The aim is to find the pressure at which the lattice parameter c of CoNi2Pd3Si3 (I-4m2) reaches 16.4230 Å, within 0.0200 Å, using r2SCAN calculations in VASP. We can run the calculations at 0, 3, 6 and 12 GPa, and at no other settings.

A first run at 3 GPa comes out at 16.5028 Å. So far the result is too high. It is known that pressure usually shortens the lattice parameters. Following this, the search moves to 12 GPa and obtains 16.2625 Å. A straight line through the last two runs reaches the target at about 6.0 GPa. The nearest available setting is 6 GPa, which gives 16.4170 Å. The search is complete after three runs, since the value meets the tolerance.

The table below lists every run described above, in the order in which it was made.

```
pressure (GPa)    c (Å)
3               16.5028
12              16.2625
6               16.4170
```